At which pressure does the mean nearest-neighbour distance of CaSi (Cmcm) reach 2.7145 Å, within 0.0040 Å? We answer this with PBEsol calculations in VASP 6.6.1. Only the settings 0, 2, 4, 6 and 8 GPa are available for runs.

Start with 0 GPa: the result is 2.7414 Å.

So far the result is too high. We know that pressure usually brings the atoms closer together, so we move to 4 GPa and get 2.6929 Å.

From the last two runs, a linear estimate puts the target at about 2.2 GPa. At 2 GPa, the nearest available setting, the result is 2.7157 Å.

This meets the target within the tolerance, and the search ends.